The aim is to find the thickness of a film with (110) faces that brings the ionisation energy of Na2Se (antifluorite) to 4.615 eV, within 0.004 eV. This is done by a sequence of calculations with PBE in VASP. The settings open to calculation are restricted to 4.8, 9.7, 14.5 and 19.4 Å.

The first run, at 9.7 Å, gives 4.604 eV.
This value is too low. Since a single run does not show in which direction to proceed, a second run is made at 19.4 Å. It gives 4.617 eV.
Since this falls within the tolerance, the search is complete, two runs having been made.